This search covers 10 crystals of space group Pm. The target minimum direct gap is 0.50 eV, with a tolerance of 0.09 eV. One candidate at a time is calculated with PW91, using GPAW 26.7.0. All structures had already been relaxed with PBE. This is a different method from the one used for the values.

We know the mean atomic mass of each candidate in advance. The table shows these values.

| candidate | mean atomic mass (u) |
|---|---|
| Cd4Te2SeS | 102 |
| TaNb2VO10 | 41 |
| Mg3Zn4CdO8 | 36 |
| Si5GeN8 | 23 |
| SrZrSnPbO6 | 60 |
| TaNbV2O10 | 38 |
| ZnCd3Se3S | 84 |
| Mg3CdHg2Te6 | 113 |
| ZnCd5Se5S | 88 |
| Mg3Cd5O8 | 48 |

Earlier results for crystals of space group Pm show a pattern. Those with a higher mean atomic mass mostly have a smaller minimum direct gap. This guides our choice among them. The first crystal tried is TaNb2VO10. The result is 1.93 eV. The value is too high. We therefore choose a crystal with a higher mean atomic mass. That crystal is ZnCd3Se3S, with 84 u. It gives 0.62 eV. A linear estimate from the last two results points to a mean atomic mass of about 88 u. The closest remaining candidate is ZnCd5Se5S, with 88 u. Its result is 0.47 eV. This value is close enough to 0.50 eV. The search is complete after three runs.